Finding a wanted effective electron mass among crystals that contain aluminium

The search covers 12 crystals that contain aluminium, with the goal of an effective electron mass of 0.563 mₑ to within 0.020 mₑ. Candidates are calculated one by one with revPBE as implemented in GPAW 26.7.0.

From earlier calculations, the minimum direct gap is known for every candidate. The values are shown below.

| candidate | minimum direct gap (eV) |
|---|---|
| LaAl2BiO6 (R32) | 2.7 |
| GaAlP2 (P3m1) | 1.5 |
| LaLuAl2O6 (R32) | 4.9 |
| BaAlSiH (P3m1) | 1.2 |
| Al2GaInN4 (P3m1) | 1.1 |
| HfAl2PbO6 (P4/mmm) | 3.0 |
| BaHfAl2O6 (P4/mmm) | 2.5 |
| ScAl2GaO6 (R3) | 4.1 |
| LuAl2GaO6 (R3) | 3.6 |
| AlGaInP3 (Imm2) | 1.3 |
| CaHfAl2O6 (P4/mmm) | 2.9 |
| ScAlGaN3 (Imm2) | 2.0 |

For crystals that contain aluminium, earlier results show a general trend: where the minimum direct gap is larger, the effective electron mass is mostly larger. This trend guides the choice.

The calculation for ScAlGaN3, the first candidate, gives 0.510 mₑ. The value falls short of the target. The next choice is BaHfAl2O6, which has a larger minimum direct gap of 2.5 eV, and the calculation gives 0.575 mₑ. That result is within the tolerance, so this is the crystal that was sought.